# Finding the pressure at which BeCdSi2P4 (I-4) reaches a target density

Which pressure gives BeCdSi2P4 (I-4) a density of 3.663 g/cm³, within 0.030 g/cm³? Runs with PET-OMat-S in UPET are carried out until this is settled. Only the settings 0, 4, 8, 12 and 16 GPa can be used in the calculations.

The run at 0 GPa serves as a starting point and gives 3.264 g/cm³.
It is known that pressure raises the density. With the present value too low, the search therefore continues with 8 GPa, and the result is 3.543 g/cm³.
From the last two runs, a linear estimate gives about 11.4 GPa. The next run is made at 12 GPa, the setting closest to it, with the result 3.661 g/cm³.
This result lies within the tolerance of the target, and the search ends here.

A complete list of the runs, given in the order in which they were performed, appears in the table below.

| pressure (GPa) | density (g/cm³) |
|---|---|
| 0 | 3.264 |
| 8 | 3.543 |
| 12 | 3.661 |